We look for a crystal with a density of states near the Fermi level of 0.90 states/eV per atom, give or take 0.03 states/eV per atom, among 11 crystals that contain cobalt. Each candidate is calculated in turn with PBEsol in Quantum ESPRESSO 7.5.

From earlier calculations, the mean nearest-neighbour distance of each candidate is already known. The values are listed below.

| candidate | structure | mean nearest-neighbour distance (Å) |
|---|---|---|
| CoNi3Si3Ge | Pm | 2.27 |
| FeCo3 | Pmmm | 2.44 |
| CoAu2Sn | Heusler | 2.79 |
| ScCo3B2 | P6/mmm | 2.15 |
| CoPtW6 | P4/mmm | 2.72 |
| Co3NiSi4 | R3 | 2.30 |
| YCo2Ge2 | I4/mmm | 2.45 |
| Co3Pd | Imm2 | 2.49 |
| TiCoSi | P-62m | 2.39 |
| CoNi2Pd | P-6m2 | 2.45 |
| Fe2CoNi4Pd | Pmmm | 2.46 |

Earlier results suggest a useful rule for crystals that contain cobalt: those with a larger mean nearest-neighbour distance mostly have a higher density of states near the Fermi level. The search followed this rule. For YCo2Ge2, the first candidate, the calculated density of states near the Fermi level is 0.61 states/eV per atom. To bring the value up, we take CoPtW6, which has a larger mean nearest-neighbour distance (2.72 Å). This gives 0.93 states/eV per atom. Since this crystal meets the target, we stop here.